At what thickness of a film with (111) faces does the ionisation energy of Li2Se (antifluorite) reach 5.59 eV, to within 0.01 eV? This is answered with a series of PBE0@PBE calculations in GPAW. All structures were first relaxed with PBEsol and then used unchanged in the calculations. Calculations can be carried out only at 3.4, 6.9, 10.3 and 13.7 Å, so any answer is restricted to these settings.

The first run, at 3.4 Å, gives 5.73 eV. The first run used a setting at the end of the available range, and its result was too high. Only settings on one side therefore remain, and the next to try is 6.9 Å, which gives 5.67 eV. Since the value has moved towards the target but not reached it, 10.3 Å is tried next, with a result of 5.59 eV. The result is close enough to 5.59 eV, and the search stops here after three runs.